The mean nearest-neighbour distance of Ir5Ru (C2/m) should reach 2.6567 Å, within 0.0030 Å. The strain along [001] under uniaxial stress needed for this is found from MACE-MPA-0 calculations in MACE. Calculations are available only at the following settings: -3.6, -2.4, -1.2 and 0 %.

Starting at 0 %, the value comes out as 2.7145 Å. The value so far is too high. Since stretching a crystal usually moves its atoms apart, the next run uses -1.2 %, which gives 2.6994 Å. Drawing a straight line through the last two results puts the target near -4.6 %. At -3.6 %, the nearest setting, the value is 2.6569 Å. The result meets the target of 2.6567 Å within the tolerance, so no further run is needed. The search took three runs.